Question: at which isotropic strain does the volume per atom of CuScO2 (P6_3/mmc) reach 11.35 Å³, within 0.08 Å³? Calculations with PBEsol in the unnamed code answer it. We can run at -3.2, -1.7, 0 and +1.06 % only.

First run at 0 %: 12.53 Å³.

A stretched lattice has more volume per atom. With the current value too high, the next setting is -3.2 %, which yields 11.37 Å³. This is within tolerance of the target, so the search ends.